Here is the search for an effective electron mass of 0.06 mₑ, within 0.01 mₑ, among 11 crystals that contain selenium. The effective electron mass was calculated for one candidate at a time, with PW91 in FLEUR. The structures had already been relaxed with PBE before any of these calculations.

From earlier calculations, the band gap of each candidate is as follows:

| candidate | band gap (eV) |
|---|---|
| MgZn3Se4 (P-43m) | 1.392 |
| MgPbTeSe (R3m) | 0.572 |
| BeCd2SeS2 (P3m1) | 1.456 |
| ScBiSeO2 (I4mm) | 1.257 |
| Pb2SeS (Pmm2) | 0.465 |
| CaCdSeS (Pmm2) | 1.678 |
| CdPbSeS (P3m1) | 0.924 |
| Cd3HgSeS3 (Pm) | 0.420 |
| ZnBe3TeSe2S (Cm) | 1.755 |
| ZnPbTeSe (R3m) | 0.330 |
| Cd4TeSeS2 (Pm) | 0.314 |

Earlier results for crystals that contain selenium show that those with a larger band gap mostly have a larger effective electron mass, and I used that to guide the choice.

1. I started with ZnBe3TeSe2S, which came out at 0.30 mₑ.
2. Too high, so I moved to a crystal with a smaller band gap, namely Cd4TeSeS2 (0.314 eV), which gave 0.07 mₑ.

So this is the crystal in question, and the search ended after two runs.